**Screening crystals that contain indium by their formation energy**

In this example we ask which of 11 crystals that contain indium has a formation energy of -0.2779 eV/atom, within 0.0200 eV/atom. The formation energy is calculated for one candidate at a time, using PET-MAD-S 1.6+D3(BJ) in UPET. The following table gives the volume per atom for every candidate. These values were obtained in earlier calculations.

| candidate | volume per atom (Å³) |
|---|---|
| GaInSb2 (R3m) | 31.45 |
| NaIn2AgS4 (C2/m) | 20.28 |
| Ga2In3Sb5 (Cm) | 31.92 |
| In3CuP2Te2 (P-4m2) | 27.42 |
| In2Cu2SeS3 (C2) | 21.62 |
| In3SbAsP (Pm) | 29.01 |
| ZnIn2Se4 (Aem2) | 26.77 |
| In4TeSe2S (R3m) | 29.87 |
| In6SbAsP4 (Pm) | 27.12 |
| In6BAs7 (R3m) | 25.96 |
| InAlN2 (R3m) | 12.77 |

For crystals that contain indium, earlier results suggest a simple rule: where the volume per atom is larger, the formation energy is mostly higher as well. We let this rule guide the search.

1. To begin with, we calculate In6SbAsP4 and find a formation energy of -0.3102 eV/atom.
2. We are below the target, so we look for a larger volume per atom. The choice falls on In3CuP2Te2, with 27.42 Å³, which gives -0.3396 eV/atom.
3. Against our expectation, In3CuP2Te2 takes us further from the target. Evidently the volume per atom does not determine the result on its own. Since the value is too low, the next candidate should have a larger volume per atom. We take In3SbAsP (29.01 Å³) and find -0.2812 eV/atom.

This crystal therefore meets the target of -0.2779 eV/atom, and the search is complete. It took three runs.